The band gap of Al5GaP6 (Cm) is to be brought to 1.243 eV, within 0.020 eV, by choice of the biaxial strain in the (100) plane. Runs at several settings are calculated with PBEsol in ABINIT. Only the settings 0, +1, +2 and +3 % can be used for the runs.

The first run is made at +1 %, and 1.340 eV is obtained. This lies above the target. To see which way to go, a second run is made at 0 %, which gives 1.450 eV. About +1.9 % is obtained as a linear estimate from the last two runs. +2 % is the nearest setting available, and 1.232 eV is found there. With this, the target of 1.243 eV is met within the tolerance, and the search is ended.